**Which pressure yields the wanted band gap for GaS (R-3m)**

The band gap of GaS (R-3m) should come to 2.0 eV, within 0.1 eV. The pressure that achieves this is sought with HSE06+D3 in VASP. The available settings are 0, 1, 2 and 4 GPa, and nothing in between can be run.

At 0 GPa, the first result is 2.6 eV.

Already at an end of the range, the first run gave a value that is too high. That leaves settings on one side only. Next is 2 GPa, which gives 2.2 eV.

The change helped but did not suffice. At 4 GPa, further along, the value is 2.0 eV.

This lies within the tolerance. Done in three runs.